Finding a crystal with a given maximum atomic spin moment among crystals that contain silicon

Here it is shown how one of 12 crystals that contain silicon can be found with a maximum atomic spin moment within 0.20 μB of 2.59 μB. Each calculation is made with PBE+U in VASP 6.6.1 and covers a single candidate. From earlier calculations, the volume per atom is already available for every candidate. These values are shown below.

| candidate | structure | volume per atom (Å³) |
|---|---|---|
| SrCoSi2O6 | C2/c | 11.9 |
| Na3LiEu2Si8 | Ima2 | 23.5 |
| Ni2SiO5 | Cmc2_1 | 11.7 |
| CoSiO3 | R-3 | 9.2 |
| EuGd4Si2Ge | I4/mcm | 26.1 |
| MgNi3Si2O8 | P-3m1 | 10.6 |
| Fe6SiO8 | P6_3mc | 15.2 |
| K2Mn3Si5O14 | P-1 | 13.5 |
| Eu2PdSi3 | P6/mmm | 22.5 |
| CaCr2Si2O8 | P-3c1 | 14.1 |
| LiGd2SiGe2 | Pnnm | 21.0 |
| Li2Mn5Si4O14 | P1 | 11.9 |

Among crystals that contain silicon, a larger volume per atom has mostly been found together with a larger maximum atomic spin moment in earlier results. The search is guided by this rule.

First, MgNi3Si2O8 is calculated, and a value of 1.77 μB is found.

The value is too low. The next candidate is therefore K2Mn3Si5O14, whose volume per atom of 13.5 Å³ is larger, and 4.58 μB is found for it.

By a linear estimate through the last two points, a volume per atom of about 11.4 Å³ would be needed. Of the candidates not yet calculated, Ni2SiO5 comes nearest, at 11.7 Å³, and its result is 1.49 μB.

A larger volume per atom should bring the value up, so SrCoSi2O6 is chosen, with 11.9 Å³. Its result is 2.75 μB.

A value of 2.75 μB is found for SrCoSi2O6, which is close enough to 2.59 μB. The search ends here, after four runs.